## SiC (P6_3mc) with the biaxial strain in the (10-10) plane varied to match a required volume per atom

The exercise asked at which biaxial strain in the (10-10) plane the volume per atom of SiC (P6_3mc) reached 10.23 Å³, within 0.01 Å³. Calculations with Vashishta in LAMMPS 22 Jul 2025 were used to answer it. Only -1.5, -1, -0.5 and 0 % were open to calculation, so the answer had to be chosen from among these values.

A first run was made at 0 %. It gave 10.29 Å³.

The result so far was too high. Since stretching a crystal usually gives it more volume, the next run used -0.5 %, which gave 10.23 Å³. This fell within the tolerance, so the search was complete after two runs.